Using the unnamed code with LDA, runs at several values of the share of Ti replaced by Hf are made until the density of TiN (rock salt) is within 0.40 g/cm³ of 8.18 g/cm³. Runs are available only at the following settings: 0, 25, 50, 75 and 100 %.

A first run at 75 % yields 12.38 g/cm³. Too high so far. To find out which way to move, a second run is done at 100 %, with a result of 14.34 g/cm³. A linear estimate from the last two runs points to about 21 %. The run is made at 25 %, the nearest available setting, and yields 8.10 g/cm³. The result lies within the tolerance, and the search is finished.

Here is the full list of runs, kept in the order in which they were made.

| share replaced (%) | density (g/cm³) |
|---|---|
| 75 | 12.38 |
| 100 | 14.34 |
| 25 | 8.10 |